For BeS (zinc blende), the share of Be replaced by Cu is adjusted until the lattice parameter a comes to 5.1189 Å, within 0.0100 Å. The lattice parameter a is calculated with PBEsol in the unnamed code. Runs are available only at 0, 25, 75 and 100 %.

Run one is at 25 % and gives 4.9177 Å. The value is below the target. The direction is not yet known. A second run at 75 % gives 5.0510 Å. The direction was right, and the step was too small. At 100 %, further on, the result is 5.1239 Å. No further runs are needed. The tolerance is met.